## Tuning the lattice parameter c of LaAlO3 (R-3c) by share of Al replaced by Ni

The aim was to find the share of Al replaced by Ni at which the lattice parameter c of LaAlO3 (R-3c) reached 13.1213 Å, within 0.0020 Å. This was done with r2SCAN calculations in the unnamed code. Runs were possible at 0, 7.14, 12.5 and 25 % and at no intermediate or further settings.

A first run was made at 7.14 % and gave 13.1164 Å. The value lay below the target, but one run did not indicate the direction of change. A second run at 12.5 % gave 13.1206 Å. This was within the tolerance, and the search ended there.